This section determines, by calculation with PBEsol in Quantum ESPRESSO 7.5, the pressure that gives La4TiAs4C (P-6m2) a volume per atom of 28.3 Å³ to within 0.1 Å³. At settings other than 0, 2, 4 and 6 GPa, no runs could be done.

The search begins at 0 GPa, where the result is 31.2 Å³.

The current result is too high, and pressure lowers the volume per atom. This fixes the side on which the next setting is chosen. At 4 GPa the calculation gives 29.1 Å³.

A straight line fitted through the two latest points meets the target near 5.5 GPa. The closest setting available, 6 GPa, yields 28.3 Å³.

This result is close enough to the target of 28.3 Å³, so the search stops here, after three runs in total.

The runs described above are listed below in the order in which they were carried out.

| pressure (GPa) | volume per atom (Å³) |
|---|---|
| 0 | 31.2 |
| 4 | 29.1 |
| 6 | 28.3 |